# Determination of the pressure at which Co3Pd2PtO6 (C2/m) reaches a specified lattice parameter c

At which pressure does the lattice parameter c of Co3Pd2PtO6 (C2/m) come to 8.83 Å, to within 0.01 Å? Calculations with PBE in VASP are used to answer this. Calculations are available only at the following settings: 0, 2.5, 5 and 10 GPa.

A first calculation at 0 GPa returns 8.89 Å. So far the result is too high. It is known that pressure usually shortens the lattice parameters. The search therefore moves to 2.5 GPa, which yields 8.86 Å. Linear estimation from the two latest results suggests a setting of about 5.0 GPa. The nearest one available, 5 GPa, returns 8.83 Å. The result is within the tolerance, so no further run is needed. In total, three runs were made.